# Matching a target density in NbReSi2Ge2 (Cm) by varying the biaxial strain in the (001) plane

For NbReSi2Ge2 (Cm), the aim is a density of 9.19 g/cm³ within 0.01 g/cm³. The biaxial strain in the (001) plane is varied, and each setting is calculated with PBEsol in GPAW 26.7.0. The available settings for this search are -1, -0.5, 0, +0.5 and +1 %, so the answer has to be taken from these alone.

The initial setting is 0 %, and it gives 9.26 g/cm³. With the value too high, the choice of the next setting follows from the fact that stretching a crystal usually lowers its density. Accordingly, +0.5 % is tried next, and it yields 9.19 g/cm³. The result is close enough to the target of 9.19 g/cm³, and the search stops after two runs.